**Matching a set substitution energy within indium-doped crystals**

Target: a substitution energy of 0.9 eV, give or take 0.2 eV. Candidates: 15 indium-doped crystals. Method: PBEsol in Quantum ESPRESSO, one crystal per run. For every candidate, the change in volume per atom is available from earlier calculations. They are listed below.

\begin{tabular}{lrrr}
\hline
candidate & crystal structure & defect & change in volume (\%) \\
\hline
BaLaCuBO5 & P4bm & In-doped, cell of 36 atoms & 2.85 \\
VMn & CsCl type & In-doped, cell of 32 atoms & 1.83 \\
W2Si3C5 & R3m & In-doped, cell of 40 atoms & 2.33 \\
ZnCdO2 & P3m1 & In-doped, cell of 32 atoms & -0.25 \\
ZnCd2Te3 & P3m1 & In-doped, cell of 24 atoms & 3.13 \\
AuPd & P4/mmm & In-doped, cell of 32 atoms & 0.81 \\
Ti3Al & P6\_3/mmc & In-doped, cell of 24 atoms & 1.39 \\
HfTiSi2C4 & P3m1 & In-doped, cell of 32 atoms & 2.85 \\
CdGeP2 & R3m & In-doped, cell of 28 atoms & 0.75 \\
Ba2HfPbO6 & P4/mmm & In-doped, cell of 40 atoms & -0.29 \\
CsCdF3 & cubic perovskite & In-doped, cell of 35 atoms & 1.05 \\
Ti2AlN & P6\_3/mmc & In-doped, cell of 32 atoms & 1.09 \\
MnMoO4 & P2/c & In-doped, cell of 24 atoms & 2.33 \\
SiC & zinc blende & In-doped, cell of 32 atoms & 2.96 \\
TiMoCN & P3m1 & In-doped, cell of 36 atoms & 2.03 \\
\hline
\end{tabular}

Earlier results on indium-doped crystals link the two properties. Where the change in volume per atom is larger, the substitution energy is mostly higher as well, and this guides which candidate to try. First candidate: In-doped MnMoO4. Its substitution energy comes out at 0.5 eV. Since that is too low, we pick a crystal with a larger change in volume per atom, namely In-doped BaLaCuBO5 at 2.85 %. It gives -1.1 eV. In-doped BaLaCuBO5 moves us away from the target instead of toward it. The change in volume per atom alone does not settle it. We go on searching. Since that is too low, we pick a crystal with a larger change in volume per atom, namely In-doped ZnCd2Te3 at 3.13 %. It gives 0.8 eV. This is the crystal that was sought, with a value matching 0.9 eV.